Among 11 crystals of three elements, I search for an elastic constant C33 of 345.1 GPa within 30.0 GPa, using SevenNet-l3i5 in SevenNet 0.13.0 for one candidate after another. I list below the mean nearest-neighbour distance of each candidate, as known from earlier calculations.

| candidate | structure | mean nearest-neighbour distance (Å) |
|---|---|---|
| CdAuSn2 | P-6m2 | 2.88 |
| Ta2NbN3 | R32 | 2.22 |
| Mn2CoO3 | P-3m1 | 2.20 |
| InTlP2 | R3m | 2.59 |
| SnPb4Se5 | I4/mmm | 3.08 |
| Ti2NbN3 | P-3m1 | 2.14 |
| MnCdTe2 | P312 | 2.94 |
| FeCo4Ni3 | P-6m2 | 2.48 |
| FeCo2Ni | P-6m2 | 2.45 |
| NbVMo | I4mm | 2.69 |
| LuGa3O6 | R3 | 1.97 |

For crystals of three elements, a larger mean nearest-neighbour distance has mostly gone with a lower elastic constant C33 in earlier results, and this guided my choice.

1. For MnCdTe2, the first candidate, I get 60.7 GPa.
2. Too low, so next comes InTlP2 with a smaller mean nearest-neighbour distance of 2.59 Å, giving 88.7 GPa.
3. Since the value is below the target, I choose Ta2NbN3, whose mean nearest-neighbour distance is smaller at 2.22 Å. Its result is 810.2 GPa.
4. From a straight line through the last two points, the target should lie at a mean nearest-neighbour distance of about 2.46 Å. Among the remaining crystals, FeCo2Ni at 2.45 Å is closest. It gives 808.6 GPa.
5. Too high, so next comes FeCo4Ni3 with a larger mean nearest-neighbour distance of 2.48 Å, giving 388.8 GPa.

I am ending the search without a match. From the results so far and the rule that guided the search, the crystal I want should have a mean nearest-neighbour distance between 2.48 Å and 2.59 Å, but none of the untried candidates falls in that range. The closest result was that of FeCo4Ni3, at 388.8 GPa.